Finding a suitable mean nearest-neighbour distance among crystals that contain zirconium

We have 14 crystals that contain zirconium and want one with a mean nearest-neighbour distance of 2.7966 Å, within 0.0300 Å. The mean nearest-neighbour distance is calculated for one candidate at a time, with PBEsol using Quantum ESPRESSO 7.5. We start from the mean atomic mass, which is known for all candidates. It is listed here:

| candidate | mean atomic mass (u) |
|---|---|
| ZrPdSn (half-Heusler) | 105.45 |
| Zr4HfO10 (I4/m) | 46.89 |
| Zr2TaNbN4 (Pmm2) | 64.04 |
| ZrHfO4 (R-3m) | 55.62 |
| ZrHfPb2O6 (P4mm) | 78.01 |
| ZrTaSiGe (Pmm2) | 93.22 |
| ZrIr3 (Cu3Au type) | 166.97 |
| ScZrIr4 (F-43m) | 150.84 |
| Zr2HfSi3N8 (Pm) | 39.80 |
| ZrAs (rock salt) | 83.07 |
| ZrTiN2 (Pmmn) | 41.78 |
| ZrHfNbN3 (P3m1) | 67.44 |
| ZrHf2TiO8 (Pm) | 52.01 |
| Ba2Zr2Pd3O8 (I4/mmm) | 60.29 |

Among crystals that contain zirconium, earlier results show a general pattern: where the mean atomic mass is higher, the mean nearest-neighbour distance is mostly larger as well. This helps guide the search.

1. The search starts with ZrHf2TiO8, which gives 2.0209 Å.
2. As the value falls short of the target, a crystal with a higher mean atomic mass is chosen next. This is ScZrIr4, at 150.84 u, and the result is 2.7370 Å.
3. A straight line through the last two results puts the target at a mean atomic mass of about 159.07 u. Of the remaining candidates, ZrIr3 comes nearest, with 166.97 u, and gives 2.7804 Å.

That is close enough to 2.7966 Å, and the search ends with this crystal.